### Screening crystals of space group R32 that contain tungsten for a target Debye temperature

The target is a Debye temperature of 294.8 K within 10.0 K. Candidates are 10 crystals of space group R32 that contain tungsten, calculated successively with PBEsol in the unnamed plane-wave code. The volume per atom of each candidate is known from earlier calculations, as listed below.

```
candidate,volume per atom (Å³)
W5Mo3,15.81
Ti3W5,15.86
Ta3Al2W3,16.07
VW2N3,9.51
Ti3Al2W3,15.47
Nb3Al2W3,16.04
Al2W3Mo3,15.03
TaW2N3,10.24
WTeO6,12.27
Nb3W5,16.59
```

For crystals of space group R32 that contain tungsten, earlier results link a larger volume per atom mostly to a lower Debye temperature. This guides the selection.

The first candidate, VW2N3, gives 654.5 K. To lower the result, the next candidate has a larger volume per atom: Nb3W5 at 16.59 Å³, yielding 297.8 K. With this result, the crystal matching 294.8 K is found.